### Screening crystals of space group C2/m for a chosen Young's modulus

The question was which of 11 crystals of space group C2/m came to a Young's modulus of 112.1 GPa, within 5.0 GPa. Candidates were calculated one after the other with SevenNet-0+D3(BJ) in SevenNet. Values of mean nearest-neighbour distance from earlier calculations, one per candidate:

```
candidate   mean nearest-neighbour distance (Å)
HfSiGe2O8                                 1.857
Sn3Se2S4                                  2.607
MgCdH4O4                                  1.219
GeSn2Se6                                  2.640
ScGaCu2O4                                 1.894
LuAlSi2O7                                 1.703
ScAl2Cu3O6                                1.885
ScAlCu2O4                                 1.880
ScInCu2O4                                 1.919
HfNbO4                                    1.977
AlInSi2O7                                 1.701
```

Among crystals of space group C2/m, a larger mean nearest-neighbour distance had mostly gone with a lower Young's modulus in earlier results. The search was steered by this.

First candidate: ScInCu2O4. Its Young's modulus came out as 83.4 GPa. Too low, so a crystal with a smaller mean nearest-neighbour distance was taken next: LuAlSi2O7 (mean nearest-neighbour distance 1.703 Å). It gave 141.4 GPa. Fitting a straight line to the last two results pointed to a mean nearest-neighbour distance of about 1.812 Å. Next was HfSiGe2O8, with 1.857 Å, the nearest available. Result: 308.0 GPa. The run on HfSiGe2O8 did not follow the rule of thumb and took the result away from the target. Other factors besides the mean nearest-neighbour distance were at work. The search went on. To bring the value down toward the target, a larger mean nearest-neighbour distance was tried: ScGaCu2O4, at 1.894 Å, which gave 113.0 GPa. Its result lay within the tolerance, so this was the crystal looked for. The search ended after four runs.